This work finds, by HSE06@PBE calculations with GPAW, the biaxial strain in the (0001) plane for which the minimum direct gap of Si5GeN8 (R-3m) equals 4.025 eV to within 0.010 eV. The structures used here come from relaxations with PBEsol. We considered exclusively the values -3, -2, -1 and 0 %.

A first calculation at 0 % returns 3.750 eV. With the first run at an extreme setting falling short of the target, the search continues only toward the remaining side. At -1 %, the value is 3.873 eV. Next comes -2 %, the setting closest to the linear estimate of about -2.2 %. It gives 3.970 eV. Following a straight line through the latest pair of runs points to roughly -2.6 %. The calculation at -3 % returns 4.024 eV. Reaching 4.024 eV at -3 %, the calculation meets the target.